The task is to find a crystal among 10 crystals of three elements whose effective hole mass is 1.969 mₑ. A deviation of 0.100 mₑ is allowed. We calculate one candidate after another with r2SCAN+rVV10 in VASP. The atomic positions and cells had already been relaxed with PBEsol. Earlier calculations give the minimum direct gap of every candidate. These values are listed below.

```
candidate  structure  minimum direct gap (eV)
PbZrO3          P4mm                    2.998
HfSnO4        P2_1/m                    3.308
LiTlI2        P4/mmm                    2.283
AlGa5P6         P3m1                    1.821
AlGa4As5         I-4                    1.183
LuVO4       I4_1/amd                    3.267
Hf3GeO8         Immm                    2.817
TiTeO4          Cmmm                    1.055
GeSn3O8         Cmmm                    1.531
NaReO4        I4_1/a                    3.816
```

Earlier results for crystals of three elements show a trend. Those with a larger minimum direct gap mostly have a larger effective hole mass. We use this to choose the next candidate.

First comes AlGa4As5. The calculated effective hole mass is 0.144 mₑ. Too low. We move to a larger minimum direct gap and choose Hf3GeO8 (2.817 eV). The result is 1.786 mₑ. A straight line through the last two results puts the target at a minimum direct gap of about 2.999 eV. Of the remaining candidates, PbZrO3 comes nearest, with 2.998 eV. It gives 0.583 mₑ. Against the rule of thumb, PbZrO3 moved the result away from the target. So the minimum direct gap does not explain everything. The search continues. We are below the target. Next is NaReO4, with a larger minimum direct gap of 3.816 eV. Its result is 3.047 mₑ. Draw a straight line through the last two points. It meets the target at a minimum direct gap of about 3.458 eV. We take HfSnO4, with 3.308 eV, which gives 1.971 mₑ. The search ends with HfSnO4. Its value of 1.971 mₑ meets the target of 1.969 mₑ. It took five runs.